The target is a formation energy of −1.647 eV/atom for Mg3Zn5O8 (Pm), with a tolerance of 0.040 eV/atom. We vary the share of Mg replaced by Cd and compute each setting with AM05 in SIESTA 5.4.2. We restrict the calculations to the settings 0, 33.3, 66.7 and 100 %, since the setup admits no others.

At 0 %, the first calculation yields −1.958 eV/atom. The value from the first run is too low. That run used an extreme setting, so the search moves to the one side left open and tries 33.3 %. The result is −1.749 eV/atom. The direction is right and the step too small. We run next at 66.7 %, which yields −1.547 eV/atom. Neither 33.3 % nor 66.7 % gives a result within the tolerance, although the target of −1.647 eV/atom lies between them and no setting exists in between. The closer of the two is 66.7 % with −1.547 eV/atom. Drawing a straight line between both results, we estimate 50 %.